## Finding the strain along [010] under uniaxial stress that gives MgZn6O7 (C2/m) a chosen minimum direct gap

The minimum direct gap of MgZn6O7 (C2/m) depends on the strain along [010] under uniaxial stress. We look for the strain along [010] under uniaxial stress that gives 1.183 eV, within 0.004 eV. For this we run PBEsol calculations in VASP. Settings in between cannot be run. The allowed settings are -2.4, -1.2, 0, +1.2 and +2.4 %.

A first run at -1.2 % gives 1.137 eV. The value is too low. To find the direction, we try -2.4 %. This gives 1.114 eV. A linear estimate from the last two runs points to about +1.2 %. We take the nearest setting, +1.2 %. The result is 1.182 eV. The value lies within the tolerance. We stop after three runs.